**The thickness of a film with (110) faces at which AlP (zinc blende) attains a prescribed minimum direct gap**

This search seeks the thickness of a film with (110) faces for which the minimum direct gap of AlP (zinc blende) equals 1.96 eV within 0.01 eV. All runs are r2SCAN+D3(BJ) calculations in VASP 6.6.1. The structures were not relaxed with the method used here but with PBEsol. Only the settings 3.9, 7.7, 11.6 and 15.5 Å are available for calculation.

The first run, at 3.9 Å, gives 2.81 eV. A value that is too high at the end of the range leaves only one direction open. This was the case for the first run. The next run used 11.6 Å. The calculation gave 1.99 eV. The last step moved toward the target without reaching it. Going further, the run at 15.5 Å gives 1.96 eV. The deviation from 1.96 eV is within the tolerance. In total, the search took three runs.